The question is which of 11 crystals that contain tungsten has a mean nearest-neighbour distance of 2.71 Å, within 0.02 Å. We calculate the mean nearest-neighbour distance with PBEsol in VASP, one candidate at a time. Here's the mean atomic mass of each candidate, known before we start.

| candidate | structure | mean atomic mass (u) |
|---|---|---|
| WMo5 | P4/mmm | 110.60 |
| Zr2VMn4W | R-3m | 79.62 |
| Zr3Nb2WN6 | Cmmm | 60.61 |
| Ti2W5 | C2/m | 144.99 |
| ZrHfW4 | F-43m | 167.51 |
| V2WMoSi8 | Cmm2 | 50.53 |
| Al2WMo | C2/m | 83.44 |
| TiTaWN3 | P-6 | 75.78 |
| Ta4WC5 | R-3m | 96.77 |
| LaWP3 | R-3c | 83.13 |
| WSnS5 | I4mm | 66.12 |

For crystals that contain tungsten, the mean atomic mass and the mean nearest-neighbour distance have mostly risen together in earlier results: a higher mean atomic mass, a larger mean nearest-neighbour distance. That tells us where to look next.

For the first run we take Zr2VMn4W and get 2.59 Å. The value is below the target, so we move to Ta4WC5, with its higher mean atomic mass of 96.77 u. It gives 2.21 Å. Against what the rule of thumb suggests, Ta4WC5 takes us further from the target, which shows the mean atomic mass isn't the whole story. Since that's too low, we look for a higher mean atomic mass. For ZrHfW4 the mean atomic mass is 167.51 u, and the result is 2.83 Å. Fitting a straight line through the last two results gives a mean atomic mass near 153.82 u. We pick Ti2W5, at 144.99 u, the nearest one left, and get 2.70 Å. This is close enough to the target of 2.71 Å, so the search can stop with this crystal.